Looking for the right electron affinity among films with (100) faces that contain oxygen

Using RPBE in VASP, we look for a crystal with an electron affinity of 2.907 eV, within 0.100 eV, among 9 films with (100) faces that contain oxygen. The candidates are calculated one by one. All calculations start from structures relaxed beforehand with PBEsol. We start from the band gap of each candidate, which earlier calculations provide. The values are collected below.

| candidate | crystal structure | film | band gap (eV) |
|---|---|---|---|
| TiO2(100) | P4_2/mnm | 9.2 Å | 2.4 |
| Sr2HfTiO6(100) | I4/m | 11.2 Å | 3.1 |
| NbGaO4(100) | C2/m | 17.9 Å | 3.4 |
| YScO3(100) | C2/m | 11.6 Å | 3.8 |
| GaInO3(100) | C2/m | 12.7 Å | 2.0 |
| GeO2(100) | P4_2/mnm | 11.1 Å | 2.1 |
| Nb2O5(100) | Pmmn | 9.5 Å | 2.1 |
| ZrSiO4(100) | I-4m2 | 5.6 Å | 3.3 |
| HfO2(100) | Pca2_1 | 5.2 Å | 4.2 |

To choose the next candidate, we use a trend seen in earlier results for films with (100) faces that contain oxygen: those with a larger band gap mostly have a smaller electron affinity.

Our first run is for GaInO3(100), which gives 4.541 eV.

The result is above the target. We therefore pick a crystal with a larger band gap, Sr2HfTiO6(100) (3.1 eV), and get 2.948 eV.

This is within the tolerance, so this crystal is the one we were looking for.